This search looks for the pressure giving ScGa2InO6 (R3) a band gap of 2.88 eV, with a tolerance of 0.02 eV. Each run is a PBEsol calculation in VASP. We can run at 0, 3, 6 and 12 GPa and at no other settings.

First run at 0 GPa: 2.77 eV. As the opening run used the end-most setting and the result was too low, the search can only go one way from here. 3 GPa gave 2.89 eV. That is within the tolerance of the target, so the search stops here after two runs.